### Finding a crystal with a given ionisation energy among single layers

Target ionisation energy 6.0 eV, tolerance 0.1 eV, among 15 single layers. Calculations one candidate at a time, PW91 in GPAW.

Earlier calculations give the following band gap for the candidates.

| candidate | band gap (eV) |
|---|---|
| CdI2 | 2.5 |
| MgCl2 | 6.0 |
| GeI2 | 2.1 |
| Mg2GeBr6 | 3.1 |
| MoS2 | 1.6 |
| ZnCdCl4 | 4.0 |
| ZrHf2Se6 | 0.6 |
| BP | 0.9 |
| InCl3 | 3.8 |
| CaCdCl4 | 4.0 |
| GaP | 1.0 |
| Ge2TeS | 1.1 |
| AlP | 2.3 |
| HfTe2 | 0.0 |
| Ga2TeS | 1.5 |

Guide for the search: in single layers, earlier results pair a larger band gap mostly with a higher ionisation energy. First candidate: CaCdCl4, with an ionisation energy of 8.1 eV. Since the value is above the target, Ga2TeS follows, with its smaller band gap of 1.5 eV. It gives 5.6 eV. Straight-line estimate: band gap 1.9 eV. Next: GeI2, at 2.1 eV. Result 6.0 eV. This crystal is the one sought. Search complete.